Which of 8 crystals of space group P-3m1 has a shear modulus of 24 GPa, to within 3 GPa? The shear modulus is calculated with MACE-MPA-0 in MACE 0.3.16, one candidate at a time. The table lists the volume per atom for each candidate, taken from earlier calculations.

```
candidate,volume per atom (Å³)
LaYSc2O6,14.54
AlGaIn2O4,12.97
Al6NiAg3,17.02
Mg3AsP,20.79
MgSnPb4Te6,33.50
AlIn2N3,11.49
HfW2CN2,10.89
Cs2CoNiCl6,28.41
```

For crystals of space group P-3m1, earlier results link a larger volume per atom with a lower shear modulus in most cases. That trend steers the choice of candidate. First candidate: MgSnPb4Te6. It gives 20 GPa. Since the value is too low, Cs2CoNiCl6 is chosen for its smaller volume per atom of 28.41 Å³. Its result is 7 GPa. This breaks the rule of thumb, as Cs2CoNiCl6 lies further from the target. Volume per atom is not everything, so the search carries on. Since the value is too low, Mg3AsP is chosen for its smaller volume per atom of 20.79 Å³. Its result is 14 GPa. That is too low, so next comes a crystal with a smaller volume per atom: Al6NiAg3, at 17.02 Å³. It gives 25 GPa. That result meets the target of 24 GPa, and the search stops after four runs.